**The transverse speed of sound of crystals that contain arsenic: finding a match to a target**

Which of 10 crystals that contain arsenic has a transverse speed of sound of 2.90 km/s, within 0.07 km/s? The transverse speed of sound is calculated with r2SCAN in the unnamed code, one candidate at a time. Earlier calculations give the mean nearest-neighbour distance of each candidate:

```
candidate    structure  mean nearest-neighbour distance (Å)
AlIn2AsP2         P3m1                                2.479
Al2Ga2AsP3        Fmm2                                2.377
RbSn2AsBr2       P-6m2                                3.154
Ga3InAs4          P3m1                                2.477
Al2Ga4As3P3         P1                                2.388
NaScZn4As4        P2/m                                2.548
Al5InAs6          Pmm2                                2.469
TaGaCd2As4        Pmm2                                2.492
Th4AsP3          Im-3m                                3.103
Al3Ga3SbAs5       P3m1                                2.468
```

Earlier results for crystals that contain arsenic show that those with a larger mean nearest-neighbour distance mostly have lower values of transverse speed of sound. This guides the choice. The first candidate is Al2Ga2AsP3, with a transverse speed of sound of 3.82 km/s. This is more than the target, which points toward a larger mean nearest-neighbour distance. TaGaCd2As4, with 2.492 Å, gives 1.71 km/s. By a straight line through the last two points, the target lies at a mean nearest-neighbour distance near 2.427 Å. The closest candidate left, Al2Ga4As3P3 at 2.388 Å, yields 3.49 km/s. The last two results, joined by a straight line, suggest a mean nearest-neighbour distance of about 2.422 Å. Among the rest, Al3Ga3SbAs5 (2.468 Å) is nearest. It gives 3.09 km/s. A linear estimate from the last two results points to a mean nearest-neighbour distance of about 2.506 Å. The nearest remaining candidate is AlIn2AsP2, at 2.479 Å, which gives 2.89 km/s. Being close enough to 2.90 km/s, this crystal ends the search.